Which of 10 crystals of space group Pnma has a maximum atomic spin moment of 4.01 μB, within 0.20 μB? Maximum atomic spin moment is calculated for one candidate at a time with PBE+U in VASP 6.6.1.

For each candidate, the volume per atom from earlier calculations is listed below.

```
candidate,volume per atom (Å³)
CrAuSiO4,11.88
EuRhAs2,21.84
VWO5,16.76
EuSc2PdSi3,19.27
GdSO4F,14.07
CrCuSiO4,10.80
CaCrCoO4,10.14
MnSiPbO4,14.66
CrAgSiO4,11.67
MnSnBO4,13.18
```

Earlier results for crystals of space group Pnma show that those with a larger volume per atom mostly have a larger maximum atomic spin moment. This guides the choice of candidates.

First calculated: MnSiPbO4, with a maximum atomic spin moment of 4.63 μB.

Too high. Next candidate with a smaller volume per atom: MnSnBO4 (13.18 Å³), result 3.90 μB.

With 3.90 μB, MnSnBO4 meets the target of 4.01 μB after two runs.